Which of 9 crystals that contain selenium has a band gap of 1.94 eV, to within 0.05 eV? The band gap is obtained candidate by candidate from PBE calculations in SIESTA 5.4.2. The calculations start from structures that had already been relaxed with r2SCAN.

The following table gives the known mean atomic mass of every candidate.

```
candidate   structure  mean atomic mass (u)
In2HgSe4          I-4                 106.6
W2MoSe9          Cmmm                  97.9
Hf2Sn2SeS7         Cm                  74.8
Ga2HgSe4          I-4                  93.7
MgSe        rock salt                  51.6
Y2CdSe4        spinel                  86.6
K2SeBr6         Fm-3m                  70.7
Cd2HgSeS2          Cm                  94.8
Pb5Se4S          Immm                 138.4
```

The choice of candidates rests on a trend seen in earlier results for crystals that contain selenium, where a higher mean atomic mass mostly comes with a smaller band gap.

The initial calculation, for Ga2HgSe4, yields 1.18 eV. As the result falls short of the target, the next candidate has a lower mean atomic mass. This is K2SeBr6, at 70.7 u, which gives 1.50 eV. Since the result is too low, MgSe is chosen next for its lower mean atomic mass (51.6 u). Its calculation yields 1.91 eV. The result matches the target of 1.94 eV within the tolerance, so this is the crystal that was looked for.